How to set the pressure so that LiGa2Ir (Heusler) reaches a chosen bulk modulus

At what pressure does LiGa2Ir (Heusler) reach a bulk modulus of 157.1 GPa, to within 3.0 GPa? Calculations with PET-OMAD-S in UPET can settle this. The choice is limited to 0, 3, 6, 9 and 12 GPa, so any answer has to be one of those.

The run at 0 GPa is the starting point, and it yields 127.7 GPa. Too low on the first try, and that try was already at one end of the range. So the remaining candidates all lie on one side, and the next run uses 3 GPa, giving 142.0 GPa.

From the last two results, a straight line hits the target at roughly 6.2 GPa. The nearest setting, 6 GPa, gives 156.5 GPa. That is within the tolerance, so the search stops here.